Using r2SCAN in VASP, runs at several settings of the biaxial strain in the (001) plane are made until the mean nearest-neighbour distance of TaNbW2C2N2 (Pmm2) lies within 0.0010 Å of 2.2323 Å. Calculations are available only at 0, +1.5, +3 and +4.5 %.

The search begins at 0 %, with a result of 2.2081 Å. So far the value is too low. The next setting, +3 %, is chosen on the side indicated by the fact that stretching a crystal usually moves its atoms apart, and it gives 2.2277 Å. Moving further in the same direction, to +4.5 %, gives 2.2324 Å. The target value 2.2323 Å is reached within the tolerance, which ends the search.

The table below lists all runs described above, in the order in which they were performed.

| strain (%) | mean nearest-neighbour distance (Å) |
|---|---|
| 0 | 2.2081 |
| 3 | 2.2277 |
| 4.5 | 2.2324 |